Finding the thickness of a film with (010) faces that gives MgZnCd2S4 (Cm) a chosen electron affinity

The question here is at which thickness of a film with (010) faces the electron affinity of MgZnCd2S4 (Cm) reaches 3.99 eV, to within 0.01 eV. We answer it with PBEsol calculations in Quantum ESPRESSO. The set of possible runs is fixed: 4, 6, 8 and 10 Å.

At 6 Å, the first value obtained is 3.76 eV.
That is too low, and a single run does not show which way to go, so a second run is made at 10 Å. It gives 3.99 eV.
That is within the tolerance, and the search is complete.